The aim of this part was to find the strain along [001] under uniaxial stress at which the minimum direct gap of ZrTi3O8 (P2) reached 3.236 eV, within 0.008 eV. To answer this, calculations were run with r2SCAN in the unnamed plane-wave code. Runs were possible only at the settings -1.6, -0.8, 0, +0.8 and +1.6 %, so the calculations were limited to these values.

The first run, at 0 %, gave 3.173 eV.

The value was below the target. Since one run could not show the direction, a second run was made at -0.8 %, which gave 3.214 eV.

The last two runs, joined by a straight line, pointed to about -1.23 %. Since the nearest available setting was -1.6 %, the run was made there. It gave 3.254 eV.

In the end no available setting worked. The target, 3.236 eV, was between the values from -1.6 % and -0.8 %, and both missed the tolerance. The best of these was -1.6 % at 3.254 eV. A linear fit between the two results suggested about -1.24 %.